The question here concerns TiO2 (P6_222): what share of Ti replaced by Sn brings its volume per atom to 21.3 Å³, give or take 0.2 Å³? Calculations with PBE, carried out in Quantum ESPRESSO, provide the answer. The calculations, however, can only be carried out at 0, 33.3, 66.7 and 100 %, and at no other settings.

Starting at 100 %, we obtain 23.2 Å³. With the first setting at the end of the range giving a value that is too high, there is only one direction left in which to look. The search therefore continues with 66.7 %, which yields 22.3 Å³.

From the last two points, a straight line hits the target at about 30 %. Running at 33.3 %, as close as the settings allow, yields 21.4 Å³. Since this is within the tolerance, no further runs are needed, and the search ends after three runs.